Our task is to find a crystal. It should have a formation energy of -2.591 eV/atom, within 0.080 eV/atom. The candidates are 13 crystals that contain rubidium, and we calculate them one by one with SevenNet-0 in SevenNet 0.13.0.

For each candidate, the volume per atom has been calculated before. These values are collected below.

<table>
<tr><th>candidate</th><th>structure</th><th>volume per atom (Å³)</th></tr>
<tr><td>RbMgCuF4</td><td>P4/mmm</td><td>16.673</td></tr>
<tr><td>RbNaMgF4</td><td>P4/mmm</td><td>17.595</td></tr>
<tr><td>RbSrAu10</td><td>P6/mmm</td><td>22.591</td></tr>
<tr><td>Rb2Al2Bi2O7</td><td>P-3m1</td><td>19.686</td></tr>
<tr><td>Rb2PtF6</td><td>P-3m1</td><td>17.834</td></tr>
<tr><td>RbHgCO3F</td><td>P-6m2</td><td>15.909</td></tr>
<tr><td>Rb2Hf2O5</td><td>P4/mmm</td><td>16.900</td></tr>
<tr><td>RbZnCO3F</td><td>P-6m2</td><td>13.798</td></tr>
<tr><td>RbNaTa2O6</td><td>Amm2</td><td>13.121</td></tr>
<tr><td>Rb2CuAuO2</td><td>C2/m</td><td>26.028</td></tr>
<tr><td>RbLaHf2O6</td><td>Amm2</td><td>14.268</td></tr>
<tr><td>CsRbCl2O6</td><td>R3m</td><td>20.518</td></tr>
<tr><td>CsRbBi2F8</td><td>P2/m</td><td>19.597</td></tr>
</table>

We can use earlier results for crystals that contain rubidium. In these, a larger volume per atom usually comes with a higher formation energy. So the volume per atom helps us choose.

First we calculate RbZnCO3F. The result is -1.692 eV/atom. The result is above what we want. We turn to RbNaTa2O6, which has a smaller volume per atom of 13.121 Å³. Its calculation gives -2.637 eV/atom. This crystal is the one we wanted. The search ends after two runs.